# Minimum direct gap screening across crystals of three elements

Question: which of 10 crystals of three elements has a minimum direct gap of 3.0 eV, within 0.1 eV? The minimum direct gap is calculated with PW91+SOC in GPAW 26.7.0, one candidate at a time. Lattice parameters and atomic positions come from an earlier relaxation with PBEsol.

The mean atomic mass of each candidate is already known:

\begin{tabular}{lrr}
\hline
candidate & structure & mean atomic mass (u) \\
\hline
GaAlN2 & P3m1 & 31 \\
Zn2SeS & P-4m2 & 60 \\
MgSiN2 & P3m1 & 20 \\
NaSbF6 & Fm-3m & 32 \\
GaInN2 & P-4m2 & 53 \\
Ga2AsP & P-4m2 & 61 \\
Al3SbP2 & I-4m2 & 44 \\
Si3Ge5Sn2 & C2 & 68 \\
GaAlAs2 & P-4m2 & 62 \\
B3SbP2 & I-4m2 & 36 \\
\hline
\end{tabular}

Among crystals of three elements, a higher mean atomic mass mostly goes with a smaller minimum direct gap, according to earlier results. The choice of the next candidate follows this trend.

Starting with GaAlAs2 gives 1.0 eV. The result is too low. B3SbP2, with a lower mean atomic mass of 36 u, follows and gives 0.4 eV. The rule fails for B3SbP2, whose result is further from the target. The mean atomic mass is not all that counts. Since the result falls short of the target, the search turns to GaAlN2, whose mean atomic mass is lower, at 31 u. Its result is 3.0 eV. This meets the target within the tolerance, and the search among the crystals ends here.